# Search among crystals of space group C2/m for a set electronic permittivity

Target: an electronic permittivity of 10.12, within 0.30, for one of 14 crystals of space group C2/m. Calculations are done one at a time with PBE in the unnamed plane-wave code. Known band gap values for the candidates, from earlier calculations:

```json
[
  {"candidate": "Y2Sc3InN6", "band gap (eV)": 0.7},
  {"candidate": "Sc3Ga2N5", "band gap (eV)": 1.2},
  {"candidate": "Sc4In3N7", "band gap (eV)": 1.4},
  {"candidate": "Sc3In2N5", "band gap (eV)": 1.6},
  {"candidate": "BaSnP2O8", "band gap (eV)": 3.7},
  {"candidate": "SiPb2N2Cl2", "band gap (eV)": 2.5},
  {"candidate": "Y2Sc3GaN6", "band gap (eV)": 0.5},
  {"candidate": "Sc4AlN5", "band gap (eV)": 0.3},
  {"candidate": "Sc3Al2N5", "band gap (eV)": 0.7},
  {"candidate": "Ba2SiN2Cl2", "band gap (eV)": 2.7},
  {"candidate": "Sc2AlN3", "band gap (eV)": 0.5},
  {"candidate": "Na2LiBi3S6", "band gap (eV)": 1.4},
  {"candidate": "Sr2SiN2Cl2", "band gap (eV)": 2.6},
  {"candidate": "Na2CO3", "band gap (eV)": 3.8}
]
```

Among crystals of space group C2/m, a larger band gap mostly goes with a lower electronic permittivity, according to earlier results. The choice follows this. Beginning with Ba2SiN2Cl2 gives 3.50. The result is below target. Next comes Sc4AlN5, whose band gap is smaller at 0.3 eV, and it gives 10.20. This crystal fits the target, and the search ends after two runs.